Steering the minimum direct gap of BaTiO3 (Amm2) with the strain along [010] under uniaxial stress

The goal is to find the strain along [010] under uniaxial stress at which the minimum direct gap of BaTiO3 (Amm2) comes to 2.31 eV, give or take 0.03 eV. The tool for this is PW91, run in FLEUR. The crystal structures were relaxed beforehand with PBEsol. The calculations could be run only at -1.5, 0, +1.5 and +3 %.

We start at 0 %. The result is 2.53 eV.

Too high, then. One point alone does not reveal the direction, so the next run is at −1.5 %. It returns 2.33 eV.

The value falls within the tolerance. With two runs, the search is complete.